In this example we had 12 crystals of space group I-4m2 and wanted to find one with a shear modulus of 47.9 GPa, within 2.0 GPa. We calculated the shear modulus with SevenNet-0 in SevenNet 0.13.0, one candidate at a time. We began by looking up the formation energy of each candidate, which earlier calculations had already provided. These values are collected here.

```
candidate	formation energy (eV/atom)
SiGe	0.2943
SiGeSn2O8	-1.8356
AlIn6As7	-0.2613
HfSi2SnO8	-2.6645
Zn4CdS5	-0.7685
CaMnIrP2	-0.8388
TiAl2Ag	-0.2416
AlIn2As2P	-0.3184
Mg3Te2Se	-1.0050
TaSi4Ge5	0.2039
HfCoNiSi2	-0.7857
Al2CuPSe2	-0.6376
```

Among crystals of space group I-4m2, a higher formation energy had mostly gone together with a lower shear modulus in earlier results. This pattern helped us decide which candidate to try.

The first candidate was TaSi4Ge5, and its shear modulus came out as 16.3 GPa. Since the value was too low, the next candidate needed a lower formation energy. We took CaMnIrP2 (−0.8388 eV/atom), which gave 48.8 GPa. The value lay within the tolerance, so this crystal was the one, and the search was complete after two runs.